Searching crystals that contain palladium for a target formation energy

We search 10 crystals that contain palladium for a formation energy of -0.78 eV/atom, allowing 0.07 eV/atom. One candidate at a time is calculated with PBE+U in VASP 6.6.1. The mean atomic mass of each candidate is already known and is listed below.

```
candidate   structure  mean atomic mass (u)
Gd2Pd3Si5        Ibam                 77.42
Na2Co3PdO6       C2/m                 35.43
GdIn4Pd        P2_1/m                120.49
EuZn2AlPd2     P6/mmm                 87.09
Sr3MnPdO6        R-3c                 47.29
Gd3Pd6Sb5        Pmmn                122.79
Eu2Pd5Ge4        Cmce                102.41
CsCoPdF5         Imma                 49.16
Rb3MnPdO4        Cmcm                 53.53
GdPdPb2          Cmcm                169.52
```

Among crystals that contain palladium, a higher mean atomic mass mostly goes with a higher formation energy, as earlier results show. The search uses this to pick candidates.

Starting with GdPdPb2, the formation energy comes out as -0.39 eV/atom.

The value exceeds the target. A crystal with a lower mean atomic mass is next, Gd3Pd6Sb5 with 122.79 u, and it gives -0.83 eV/atom.

Its value matches the target of -0.78 eV/atom within the tolerance, so this is the crystal we were looking for.